Ionisation energy of films that contain aluminium: search for a target value

The ionisation energy was to come to 5.9 eV, within 0.1 eV, for one of 8 films that contain aluminium. The candidates were calculated singly with LDA in VASP 6.6.1. Earlier calculations had already given the band gap of every candidate. These values are listed below.

\begin{tabular}{lrrr}
\hline
candidate & crystal structure & film & band gap (eV) \\
\hline
AlN(110) & zinc blende & 18.5 Å & 2.8 \\
Al3GaSbAs3(010) & Cm & 4.1 Å & 1.6 \\
ScAlN2(11-20) & R3m & 9.7 Å & 2.0 \\
Al2Ga2InAs5(010) & Imm2 & 8.1 Å & 0.9 \\
AlInAsP(11-20) & R3m & 8.1 Å & 1.2 \\
TaAlO4(100) & I-4m2 & 3.8 Å & 4.2 \\
Al2O3(100) & C2/m & 11.4 Å & 4.5 \\
AlInSbN(11-20) & R3m & 3.8 Å & 1.5 \\
\hline
\end{tabular}

Among films that contain aluminium, earlier results had shown that the ionisation energy was mostly higher where the band gap was larger. The candidates were picked with this in mind.

The first candidate was Al3GaSbAs3(010), with an ionisation energy of 5.6 eV. Too low, so the search moved to a larger band gap, choosing AlN(110) at 2.8 eV. It gave 5.9 eV. The crystal sought had been found, after two runs.